**Target minimum direct gap: a search among crystals that contain aluminium**

Goal: find among 10 crystals that contain aluminium one with a minimum direct gap of 3.036 eV within 0.200 eV. Candidates are calculated one after another using r2SCAN in GPAW.

Known formation energies from earlier calculations, listed by candidate:

| candidate | structure | formation energy (eV/atom) |
|---|---|---|
| AlGa2P2N | I-4m2 | -0.4220 |
| Al3AsP2 | Imm2 | -0.7118 |
| Al2SiO5 | C2/c | -3.0684 |
| LaAl2BiO6 | I-42m | -2.8937 |
| Al2TeS2 | I4_1md | -1.0515 |
| Al2SiO5 | P-1 | -3.1506 |
| TaNbAl2O8 | Cm | -3.1416 |
| AlGaCu2Te2Se2 | C2 | -0.5098 |
| AlInCu2O4 | P2/m | -1.7184 |
| SrAl2B2O7 | R32 | -3.0437 |

For crystals that contain aluminium, earlier results link formation energy and minimum direct gap. A higher formation energy mostly means a smaller minimum direct gap. The next candidate is chosen on that basis. The first candidate is TaNbAl2O8. Its minimum direct gap comes out as 4.338 eV. The value is too high, so the search moves to a higher formation energy. LaAl2BiO6 has -2.8937 eV/atom, and its result is 3.124 eV. This is the crystal that was looked for. The search ends here.